The aim is to identify which of 13 crystals that contain lead has a minimum direct gap of 1.08 eV, within 0.10 eV. The minimum direct gap is calculated for one candidate at a time with r2SCAN in the unnamed code.

The table below lists the volume per atom of the candidates, as determined in earlier calculations.

```
candidate       structure  volume per atom (Å³)
Pb5Te3Se2            R-3m                32.615
LiRePb2O6           Fm-3m                12.417
Zn2Hg3Pb3Se8         Cmm2                31.090
BaTa2Al2Pb3O12       I4mm                12.384
Li2PbSb2O7         I4/mmm                11.881
BeSn2Pb3Te6          C2/m                32.062
Li2Nb2PbO7         I4/mmm                11.836
SnPb3O6               R-3                14.408
NbGaPb2O6            Amm2                12.872
HgPb2F6            I4/mmm                16.071
CdPb2SeS2           P-3m1                25.250
HgPb2SeS2           P-3m1                25.487
CaHf2PbO6            Imm2                13.389
```

For crystals that contain lead, earlier results indicate that the minimum direct gap is mostly smaller where the volume per atom is larger. The candidates are chosen on this basis. Starting with HgPb2F6, a value of 3.27 eV was obtained. To bring the value down, the search moved to a larger volume per atom: Pb5Te3Se2, with 32.615 Å³, gave 0.85 eV. A linear estimate from the last two points places the target near a volume per atom of 31.043 Å³. The closest remaining candidate is Zn2Hg3Pb3Se8, at 31.090 Å³, which yielded 1.03 eV. The value falls within the tolerance, so the search was stopped at this crystal.